We sought the biaxial strain in the (001) plane at which the density of BaSr3O4 (Pm-3m) reaches 5.22 g/cm³, within 0.01 g/cm³, using SevenNet-0 calculations in SevenNet. Runs can be carried out only at -2, -1, 0, +1 and +2 %, with no intermediate settings.

Starting at 0 %, we obtain 5.10 g/cm³.

With the current value too low, the choice of the next setting follows from the fact that stretching a crystal usually lowers its density. Accordingly, −2 % is calculated next and yields 5.22 g/cm³. This agrees with the target of 5.22 g/cm³ within the tolerance, and the search therefore ends here.